A screen of crystals that contain niobium by mean nearest-neighbour distance

Among 12 crystals that contain niobium, we seek one whose mean nearest-neighbour distance is 2.96 Å within 0.03 Å, calculating candidates one by one with r2SCAN in VASP.

Known values of mean atomic mass for the candidates are as follows.

| candidate | mean atomic mass (u) |
|---|---|
| TiNbAl5W (P4/mmm) | 57 |
| TaNb2VN4 (P-6m2) | 59 |
| TiNbWN3 (Pm) | 61 |
| Ba2TiNbO6 (Fm-3m) | 51 |
| ZrTa2NbSi8 (Amm2) | 64 |
| Ta2NbAsC2 (Pm) | 92 |
| Nb2Mo2Si5Ge3 (Amm2) | 61 |
| Nb4W2C3 (C2/m) | 86 |
| ZrHf2Nb (Pmm2) | 135 |
| TiNbC2 (Imma) | 41 |
| TiTaNb2 (Heusler) | 104 |
| MgNbVO6 (Cm) | 29 |

Within crystals that contain niobium, those with a higher mean atomic mass have mostly shown a larger mean nearest-neighbour distance in earlier results, and the selection follows this rule.

The search opens with Nb4W2C3, at 2.16 Å. The next candidate, ZrHf2Nb, has a higher mean atomic mass of 135 u, chosen because the last result was too low. Its result is 2.98 Å. This is the crystal sought, and the search ends.